The task is to pick from 12 crystals of 5 elements the one whose band gap comes within 0.10 eV of 1.17 eV. Calculations with PBEsol in GPAW are run for one candidate at a time. The crystal structures used here had been relaxed beforehand with another method, LDA.

We begin with the mean atomic mass, already known for each candidate and collected in the table.

| candidate | mean atomic mass (u) |
|---|---|
| GaInCd3SnO8 (Cm) | 54.89 |
| Ba2SrCaTi4O12 (I4/mmm) | 39.29 |
| Ba2LiLaTi4O12 (I4/mmm) | 40.20 |
| SrCaZrTiO6 (I-4) | 36.28 |
| Y3AlGaIn3N8 (Cm) | 51.25 |
| CoPtRuMoSi8 (P2/m) | 56.31 |
| BaSrHfSnO6 (P4mm) | 61.81 |
| Y2AlGa2InN6 (P1) | 45.26 |
| Li4Fe4TeSe3S4 (P3m1) | 46.49 |
| Li4Fe4Te3SeS4 (P3m1) | 52.57 |
| Y4ZrHfSi2O14 (Cm) | 41.16 |
| Cr3Ag3Te3Se2S (Cm) | 87.70 |

For crystals of 5 elements, earlier results indicate that mean atomic mass and band gap mostly run against each other. A higher mean atomic mass tends to mean a smaller value of band gap, and we let this steer the search.

First we calculate Y2AlGa2InN6 and obtain a band gap of 2.32 eV. Since the result is too high, we choose CoPtRuMoSi8, whose mean atomic mass of 56.31 u is higher. The calculation gives 0.00 eV. If the last two results are joined by a straight line, the target falls at a mean atomic mass of about 50.74 u. The remaining candidate closest to this is Y3AlGaIn3N8, with 51.25 u, and we find 1.18 eV. With this result the search ends, since the crystal matches the target of 1.17 eV.